Searching among crystals of space group P-43m that contain hydrogen for a chosen band gap

Which of 9 crystals of space group P-43m that contain hydrogen has a band gap of 3.61 eV, within 0.20 eV? The band gap is calculated with PBEsol in VASP 6.6.1, one candidate at a time.

For each candidate, the volume per atom is already known from previous calculations:

```
candidate  volume per atom (Å³)
Ti4H3F5                   9.524
Ca4H3F5                  13.171
H4BrN                    10.344
LiAlH4                   10.714
Ti4HF7                   10.735
Ti4H7F                    7.567
Ca4H7F                   12.953
CaHF                     13.156
Cu4HN                    10.605
```

The choice of candidates is guided by a trend seen in earlier results for crystals of space group P-43m that contain hydrogen, in which a larger volume per atom is mostly accompanied by a larger band gap.

Calculated first, Cu4HN has a band gap of 0.00 eV.

Too low, then. Moving to a larger volume per atom leads to Ca4H3F5 (13.171 Å³), for which the calculation returns 4.70 eV.

A linear estimate from the last two results gives a volume per atom of about 12.576 Å³. Ca4H7F is nearest among those left. Its volume per atom is 12.953 Å³, and it gives 0.85 eV.

The last result lies below the target, which points to a crystal with a larger volume per atom. CaHF, at 13.156 Å³, produces 3.57 eV.

This is the crystal the search was meant to find, and it took four runs to reach it.